For SiGe3O8 (R-3), the biaxial strain in the (0001) plane is sought at which the volume per atom equals 8.789 Å³ to within 0.020 Å³. The runs are done with MACE-MPA-0 in MACE. The available settings are limited to -1.2, 0, +1.2 and +2.4 %.

A first calculation at 0 % yields 8.643 Å³.

So far the value was too low. The next setting, +1.2 %, lies on the side indicated by the fact that stretching a crystal usually gives it more volume. Its result was 8.786 Å³. The value is close enough to the target, so no further run is needed. The search took two runs.